# Biaxial strain in the (001) plane and the mean nearest-neighbour distance of CdS (zinc blende)

The question addressed here is at which biaxial strain in the (001) plane the mean nearest-neighbour distance of CdS (zinc blende) comes to 2.5329 Å, allowing a deviation of 0.0010 Å. Calculations with PBEsol, run in VASP 6.6.1, are used to answer it. Runs can be carried out at 0, +1.5, +3 and +4.5 % and at no other settings.

Starting at 0 %, the value obtained is 2.5257 Å.

The result up to here was too low. Given that stretching a crystal usually moves its atoms apart, the appropriate next setting was +1.5 %, and it gave 2.5322 Å. With 2.5322 Å at +1.5 %, the target is met, after two runs in total.